Task: which of 15 crystals that contain nitrogen has an effective electron mass of 0.25 mₑ, within 0.01 mₑ? We calculate the effective electron mass with r2SCAN in VASP, one candidate at a time. For each candidate, the minimum direct gap is known from earlier work. Here are the values.

```json
[
  {"candidate": "La2Sc2Ga2InN7 (Imm2)", "minimum direct gap (eV)": 0.879},
  {"candidate": "Mg2NF (P-3m1)", "minimum direct gap (eV)": 0.749},
  {"candidate": "Ga2B3P2N3 (Cm)", "minimum direct gap (eV)": 2.255},
  {"candidate": "Al5GaP4N2 (Cm)", "minimum direct gap (eV)": 0.663},
  {"candidate": "Al5In3N8 (P3m1)", "minimum direct gap (eV)": 0.756},
  {"candidate": "YScGaN3 (P3m1)", "minimum direct gap (eV)": 2.227},
  {"candidate": "Y2Sc2InN5 (Immm)", "minimum direct gap (eV)": 1.140},
  {"candidate": "Y3Sc2BN6 (Cm)", "minimum direct gap (eV)": 0.957},
  {"candidate": "Sc4Al3N7 (C2/m)", "minimum direct gap (eV)": 1.657},
  {"candidate": "Y5Al3N8 (C2/m)", "minimum direct gap (eV)": 1.519},
  {"candidate": "AlIn3B2N6 (Cm)", "minimum direct gap (eV)": 1.019},
  {"candidate": "Au3N (ReO3 type)", "minimum direct gap (eV)": 1.454},
  {"candidate": "YAlGa2N4 (R3m)", "minimum direct gap (eV)": 1.818},
  {"candidate": "YScAlN3 (P3m1)", "minimum direct gap (eV)": 1.941},
  {"candidate": "YScInN3 (P3m1)", "minimum direct gap (eV)": 2.410}
]
```

We use a trend from earlier results. In crystals that contain nitrogen, a larger minimum direct gap usually comes with a larger effective electron mass.

The search begins with Sc4Al3N7, which gives 0.38 mₑ.

The result is too high. Next comes a crystal with a smaller minimum direct gap. We take Y2Sc2InN5 (1.140 eV) and get 0.35 mₑ.

The value is above the target. So the next crystal should have a smaller minimum direct gap. Al5In3N8 has 0.756 eV, and it gives 0.25 mₑ.

This matches the target of 0.25 mₑ. The search ends here.